**Picking a crystal by Debye temperature among crystals of space group Pmmm**

Here's a search through 9 crystals of space group Pmmm for a Debye temperature of 442.96 K (tolerance 6.00 K). Each Debye temperature is a PET-OMat-S calculation in UPET 0.3.1, done one candidate at a time.

These are the candidates, along with their mean atomic mass, which is already known:

<table>
<tr><th>candidate</th><th>mean atomic mass (u)</th></tr>
<tr><td>CsSnIBrCl</td><td>99</td></tr>
<tr><td>W2SiGe</td><td>117</td></tr>
<tr><td>Al4NiPtIrRu</td><td>82</td></tr>
<tr><td>Ta2Ni3Ru3</td><td>105</td></tr>
<tr><td>Mn2Ni5Pd</td><td>64</td></tr>
<tr><td>TaIrO4</td><td>73</td></tr>
<tr><td>Mn2Zn4FePt</td><td>78</td></tr>
<tr><td>Mn2NiPt</td><td>91</td></tr>
<tr><td>HfNb3O8</td><td>49</td></tr>
</table>

The earlier results for crystals of space group Pmmm point to a trend: a higher mean atomic mass mostly goes along with a lower Debye temperature. That's what guides the choice here.

First up: Mn2NiPt, with a Debye temperature of 314.68 K. The value falls short, so the search moves to a lower mean atomic mass. TaIrO4, with 73 u, comes out at 410.31 K. A straight-line fit to the last two points suggests a mean atomic mass of about 67 u. That makes Mn2Ni5Pd (64 u) the best remaining pick, and it comes out at 446.79 K. This crystal fits 442.96 K, which means the search is over after three runs.